Our target is a band gap of 1.41 eV, with a tolerance of 0.20 eV, somewhere among 10 crystals that contain zirconium. We calculate the candidates one by one with r2SCAN+rVV10 in VASP. The following table gives the known mean atomic mass of each candidate.

```
candidate     structure  mean atomic mass (u)
ZrS3             P2_1/m                    47
Zr3N4             I-43d                    47
ZrNbMo4S12           Cm                    53
ZrTe2         CdI2 type                   115
ZrV2        cubic Laves                    64
ZrReTe2S2         P-6m2                    99
BaZrN2           P4/nmm                    64
ZrO2           fluorite                    41
ZrHfC2           P4/mmm                    73
ZrO2             rutile                    41
```

In earlier results for crystals that contain zirconium, the band gap has mostly been smaller where the mean atomic mass is higher, so the mean atomic mass serves as a guide for picking candidates. We start with ZrO2 (rutile), which gives 4.10 eV. That is too high, so the next candidate has a higher mean atomic mass: ZrHfC2, with 73 u. It gives 0.00 eV. The result is below the target. We move to a crystal with a lower mean atomic mass, ZrS3 at 47 u, and obtain 1.43 eV. Since this matches 1.41 eV within the tolerance, the search ends with this crystal.